### Finding the biaxial strain in the (0001) plane that gives LiTaO3 (R3c) a target minimum direct gap

This page tracks a search for the biaxial strain in the (0001) plane that brings the minimum direct gap of LiTaO3 (R3c) to 3.779 eV within 0.006 eV, with each run done in the unnamed code at the PBEsol level. Because runs can only be done at -1.2, 0, +1.2 and +2.4 %, the question has to be settled at one of these settings.

The first run, at -1.2 %, gives 3.849 eV. The first run used the setting at the very end of the range, and its result came out too high. That leaves only the settings on one side of it, so the next run used 0 %, which gave 3.818 eV. Fitting a straight line through the two most recent results gives about +1.5 %, and the nearest setting, +1.2 %, yields 3.779 eV. This meets the tolerance, and the search is finished.